The aim is to determine the biaxial strain in the (001) plane at which the band gap of SiC3 (P-4m2) reaches 1.710 eV to within 0.030 eV. The question is addressed through calculations with RPBE in VASP. Runs were possible at -2, -1, 0, +1 and +2 % only, and the discussion below is confined to these settings.

The search begins at +1 %, where the result is 1.547 eV. As the value falls short of the target and the direction of change is not yet known, a second run is carried out at −1 %. It gives 1.209 eV. A linear estimate based on the last two runs places the target near +2.0 %. The closest setting that can be used is +2 %, and there the result is 1.700 eV. This lies within the tolerance, and the search therefore ends after three runs.